The question here is at which share of Si replaced by Ti the lattice parameter c of SiO2 (P6_3/mmc) reaches 8.7366 Å, within 0.0800 Å. It is answered with HSE06 calculations in VASP 6.6.1. For this question the available runs cover 0, 25, 50, 75 and 100 % only.

A first calculation at 75 % returns 9.4233 Å. The value lies above the target. With only one point it is unclear in which direction to move, so the next run is at 25 %. It gives 8.9309 Å. A straight line through the last two runs reaches the target at about 5 %. The nearest available setting is 0 %, which gives 8.5372 Å. This search does not end in a match. The results for the neighbouring settings 0 % and 25 % lie on either side of the target of 8.7366 Å, each outside the tolerance. The nearer is 25 % at 8.9309 Å. By linear interpolation, the target corresponds to about 13 %.